Let us ask at what biaxial strain in the (100) plane the volume per atom of ZrGePb2N4 (Cm) equals 15.691 Å³, allowing a tolerance of 0.030 Å³. The answer comes from calculations with PBEsol, made in VASP. We are restricted to the settings -3, -2, -1 and 0 %, since these are the only ones for which calculations can be run.

We begin at 0 % and obtain 16.217 Å³. It helps here to recall that stretching a crystal usually gives it more volume. The value obtained so far is too high, so the next run uses -2 %, on the side this indicates, and yields 15.877 Å³. By a linear estimate from the two latest runs the target lies at about -3.1 %, so the next run is made at -3 %, the nearest setting available. It gives 15.707 Å³. This is close enough to the target, and no further run is needed.